The aim is to find the pressure that brings the lattice parameter a of SnS (rock salt) to 5.66 Å, within a tolerance of 0.01 Å. The calculations are carried out with PBEsol in SIESTA 5.4.2. The accessible settings are limited to 0, 1.5, 3 and 4.5 GPa, and the answer is therefore confined to these values.

The series began at 0 GPa, with a result of 5.78 Å. Given that pressure usually shortens the lattice parameters, a value that is too high indicates on which side the next setting should lie. Accordingly, 1.5 GPa was chosen and gave 5.74 Å.

The last two results, joined by a straight line, indicate roughly 4.5 GPa. At 4.5 GPa, the closest setting, the result was 5.66 Å. This result falls within the accepted tolerance around the target of 5.66 Å. No further setting was tested.